### Dependence of the density of Ti2Si3Ge (C2) on share of Si replaced by Ni

For Ti2Si3Ge (C2), the share of Si replaced by Ni is varied until the density is within 0.07 g/cm³ of 5.73 g/cm³. All runs use r2SCAN in the unnamed code. No runs are provided outside the set 0, 33.3, 50 and 83.3 %.

The first run, at 83.3 %, gives 6.79 g/cm³. 33.3 % is run second. The first run used an extreme setting and gave too high a value, which leaves only settings on one side. The value for 33.3 % is 5.54 g/cm³. Target bracketed by 33.3 % and 83.3 %. Next run at 50 %: 5.89 g/cm³. Between 33.3 % and 50 %, which are neighbours in the set of settings, the result crosses 5.73 g/cm³ without coming within the tolerance. Closest: 50 %, 5.89 g/cm³. Estimated position of 5.73 g/cm³ by linear interpolation: about 42 %.